Our aim is to tune the biaxial strain in the (001) plane until the in-plane stress of SiGeSn2 (Pmm2) equals 1.87 GPa within 0.20 GPa, with every step computed using LDA in the unnamed code. Runs can be made at -2, -1, +1 and +2 %, but not at values in between or beyond these.

The first run, at -1 %, gives -0.99 GPa. The result up to this point is too low. It is known that more stretching needs more tensile stress, so the setting has to be shifted accordingly, and with +1 % the calculation gives 0.92 GPa. From the last two points, a straight line hits the target at about +2.0 %. Running at +2 %, as close as the settings allow, yields 1.76 GPa. This lies within the tolerance of the target, so the search ends here.